Search for Ti (bcc): at what pressure is the density equal to 4.815 g/cm³, within 0.040 g/cm³? Each run is a PBE calculation in VASP. Runs are available only at 0, 5, 10 and 20 GPa.

Run 1 at 0 GPa gives 4.632 g/cm³. The value so far is too low. Since pressure raises the density, the next setting is 5 GPa. It gives 4.838 g/cm³. This meets the target of 4.815 g/cm³. No further runs. For exactly 4.815 g/cm³, interpolation between runs gives about 4.44 GPa.